**Determination of the biaxial strain in the (110) plane at which AlSb (zinc blende) attains a specified mean nearest-neighbour distance**

The aim is to find the biaxial strain in the (110) plane at which AlSb (zinc blende) has a mean nearest-neighbour distance of 2.7042 Å, to within 0.0020 Å. Calculations were performed with PBEsol using CP2K. The search is restricted to the computed settings, namely -1.5, -0.75, 0, +0.75 and +1.5 %.

The first run, at +0.75 %, gives 2.6991 Å. As stretching a crystal usually moves its atoms apart, and the value obtained so far was too low, the search continued with +1.5 %. The result was 2.7041 Å. This value lies within the tolerance of the target, and the search stops after two runs.